## Si9Pb (R3m) with the pressure varied to match a required density

We wanted to find the pressure at which the density of Si9Pb (R3m) came to 3.67 g/cm³, within 0.01 g/cm³, and answered this with r2SCAN calculations in the unnamed plane-wave code. The available settings were 0, 2, 4 and 6 GPa, and no calculations were made between or beyond them.

At 2 GPa, the first calculation gave 3.60 g/cm³. The result so far was too low. Since pressure raises the density, the next run used 6 GPa, which gave 3.74 g/cm³.

Treating the last two results as lying on a straight line gave an estimate of about 4.0 GPa, so the next run was made at 4 GPa, yielding 3.67 g/cm³. This fell within the tolerance, so the search was complete after three runs.